The aim here is to identify, among 13 crystals that contain nickel, a crystal whose transverse speed of sound equals 3.60 km/s within 0.06 km/s. Candidates are calculated one after another with PET-OMat-S in UPET 0.3.1.

The table below lists the mean nearest-neighbour distance of each candidate, taken from earlier calculations.

| candidate | structure | mean nearest-neighbour distance (Å) |
|---|---|---|
| Ni2SiGe | Pmc2_1 | 2.321 |
| Fe2Ni3 | C2/m | 2.483 |
| CoNi3 | R-3m | 2.471 |
| Ni2IrRuSi8 | P4/mmm | 2.384 |
| NiCu2Ag | P2/m | 2.624 |
| Ni3Ag2Sn2 | C2/m | 2.582 |
| CoNiMo2 | Pmmm | 2.615 |
| Ta4Co4NiRu | P4/mmm | 2.607 |
| Al6CoNi2 | P-31m | 2.463 |
| NiPdBiSb | P3m1 | 2.672 |
| Co2NiRu | Cm | 2.508 |
| Ti2TaNi2PdGe3 | Amm2 | 2.477 |
| CoNiB | Ima2 | 2.119 |

The choice is guided by a trend in earlier results for crystals that contain nickel: those with a larger mean nearest-neighbour distance mostly show a lower transverse speed of sound.

The first calculation, for NiPdBiSb, gives a transverse speed of sound of 1.65 km/s.

To raise the result, the search moves to a smaller mean nearest-neighbour distance, selecting Ni2SiGe (2.321 Å). The value obtained is 2.82 km/s.

The result lies below the target. A candidate with a smaller mean nearest-neighbour distance is therefore selected, namely CoNiB, at 2.119 Å, and its calculation yields 3.58 km/s.

With this value, the crystal meets the target of 3.60 km/s and the search is complete after three runs.